### Matching a wanted elastic constant C44 within crystals that contain zinc

There are 8 candidates, all crystals that contain zinc. The goal is an elastic constant C44 of 18 GPa, with a tolerance of 1 GPa. Calculations use SevenNet-l3i5 in SevenNet, one crystal at a time. The mean nearest-neighbour distance of every candidate is known from earlier calculations. It is listed below.

\begin{tabular}{lr}
\hline
candidate & mean nearest-neighbour distance (Å) \\
\hline
ZnS (zinc blende) & 2.360 \\
Mg3ZnSe4 (Pm-3m) & 2.739 \\
Zn2AlInO5 (P6\_3/mmc) & 1.973 \\
Zn5Cd2SeS6 (R3m) & 2.398 \\
Zn3Te2S (I-4m2) & 2.544 \\
ZnBi2O6 (P4\_2/mnm) & 2.116 \\
ZnCuTe2 (P3m1) & 2.591 \\
Sc2ZnO4 (R3m) & 2.033 \\
\hline
\end{tabular}

Earlier results for crystals that contain zinc show a trend. Those with a larger mean nearest-neighbour distance mostly have a lower elastic constant C44. This guides the choice.

1. ZnCuTe2 is calculated first. It gives 8 GPa.
2. This undershoots. The search turns to Zn5Cd2SeS6, whose mean nearest-neighbour distance is smaller at 2.398 Å. The result is 18 GPa.

This is the crystal sought. The search ends.